This section traces a search for the biaxial strain in its plane at which the film height of ReMo2Se3S3 (single layer) equals 3.401 Å, within 0.007 Å, based on PBEsol calculations performed in VASP. It should be kept in mind that the calculations were restricted to -1.5, -0.75, 0, +0.75 and +1.5 %.

At 0 %, the initial run returns 3.382 Å.

The value is too low, but with only one point the direction is unclear. A run at +0.75 % gives 3.352 Å.

The last two runs, joined by a straight line, point to roughly -0.47 %. At -0.75 %, the closest setting available, the value is 3.417 Å.

The settings -0.75 % and 0 % are neighbours in the available range, and the target of 3.401 Å lies between their results, yet neither result falls within the tolerance. The closest is -0.75 %, with 3.417 Å. A straight line between the two results would reach the target at about -0.41 %.